The question is which of 12 crystals of space group R-3 has a minimum direct gap of 6.509 eV, within 0.200 eV. The minimum direct gap is calculated with HSE03 in VASP 6.6.1, one candidate after the other. The structures used here come from an earlier relaxation with PBEsol. Each candidate's mean atomic mass is already known. It is listed below.

| candidate | mean atomic mass (u) |
|---|---|
| Na2TaNbO6 | 41.6 |
| SnPb6Te7 | 161.1 |
| YAl3O6 | 26.6 |
| ZnSiO3 | 28.3 |
| Al3GaO6 | 24.7 |
| SnPb6Se7 | 136.8 |
| ScAl3O6 | 22.2 |
| TaNbAg2O6 | 58.6 |
| Ba2TaBiO6 | 76.1 |
| ScAlGa2O6 | 30.7 |
| SnPb6S7 | 113.3 |
| Y2ScAlO6 | 34.6 |

For crystals of space group R-3, earlier results link the two properties. Those with a higher mean atomic mass mostly have a smaller minimum direct gap. The next candidate is chosen on this basis.

Candidate 1 is TaNbAg2O6, with a result of 2.619 eV. Below the target, so we move to a lower mean atomic mass. ScAl3O6 has 22.2 u and gives 6.913 eV. A linear estimate from the last two results gives a mean atomic mass of about 25.6 u. The closest remaining candidate is Al3GaO6, at 24.7 u. The result is 6.416 eV. This is the crystal the search looked for.